A target in-plane stress of -3.5 GPa, with a tolerance of 0.8 GPa, is set for RuS2 (Pa-3). The required biaxial strain in the (001) plane is located by calculations with PBEsol in Quantum ESPRESSO 7.5. No settings other than -1.5, -0.75, +0.75 and +1.5 % can be used for runs.

The first run, at +1.5 %, gives 7.0 GPa. The value obtained so far is too high. Since more stretching needs more tensile stress, +0.75 % was run next, and 3.6 GPa was obtained.

The last two runs, joined by a straight line, point to about -0.82 %. The nearest setting that can be used is -0.75 %, where -3.9 GPa is found. This lies within the tolerance of the target, and the search is stopped here.

The table below lists every run described above, in the order performed.

```
strain (%)  in-plane stress (GPa)
1.5                           7.0
0.75                          3.6
-0.75                        -3.9
```